Goal: a volume per atom of 20.418 Å³ for Cu2SnS3 (Cc), within 0.040 Å³, by choice of biaxial strain in the (001) plane. The runs are done with PBE in GPAW 26.7.0. The choice of settings is limited to -3, -2, -1 and 0 %.

We start at 0 % and obtain 20.694 Å³. So far the result is too high. We know that stretching a crystal usually gives it more volume. This points to −2 % as the next setting, which gives 20.180 Å³.

Fitting a straight line to the last two results puts the target near −1.1 %. The run at −1 %, the nearest setting, gives 20.433 Å³. The result lies within the tolerance, and the target of 20.418 Å³ is met after three runs.